Calculations with rev-vdW-DF2 in VASP were made to find at which biaxial strain in the (0001) plane the volume per atom of WMoTe2SeS (P3m1) would come to 23.5 Å³, with a tolerance of 0.1 Å³. No settings other than 0, +1.5, +3 and +4.5 % could be used for the runs.

A first run was made at +1.5 %. It gave 22.5 Å³.

So far the result had been too low. It is known that stretching a crystal usually gives it more volume. The search therefore moved to +4.5 %, and this gave 23.5 Å³. The result was therefore close enough to the target of 23.5 Å³, and no further runs were made.